**Finding a target electron affinity among films with (010) faces**

The goal here is to find, among 9 films with (010) faces, one with an electron affinity of 3.26 eV, within 0.05 eV. Candidates were calculated one after another with PBEsol+D3 in GPAW. The geometries used here come from an earlier relaxation with PBE, not with the method that produced the tabulated values. Earlier calculations give the following values of band gap for the candidates.

| candidate | crystal structure | film | band gap (eV) |
|---|---|---|---|
| AlGa3As2P2(010) | Cm | 9.9 Å | 0.885 |
| GaIn2AsP2(010) | Imm2 | 8.3 Å | 0.919 |
| GaIn4As5(010) | Imm2 | 10.8 Å | 0.600 |
| Sb4Te3Se3(010) | C2/m | 4.1 Å | 1.500 |
| Zn3CdHg2Se6(010) | Cm | 12.7 Å | 0.870 |
| SnSiO4(010) | Cmmm | 9.8 Å | 1.221 |
| LiBC5(010) | Amm2 | 11.5 Å | 0.280 |
| CaMgC4(010) | Cm | 3.7 Å | 3.154 |
| Ga2Te3(010) | Cc | 6.4 Å | 0.540 |

Earlier data on films with (010) faces point the way here. Those with a larger band gap mostly show a smaller electron affinity. The search begins with Ga2Te3(010), which gives 4.47 eV. Above the target, so the search turns to a larger band gap. For Sb4Te3Se3(010), with a band gap of 1.500 eV, the result is 3.29 eV. That matches the target of 3.26 eV, and the search ends with this crystal.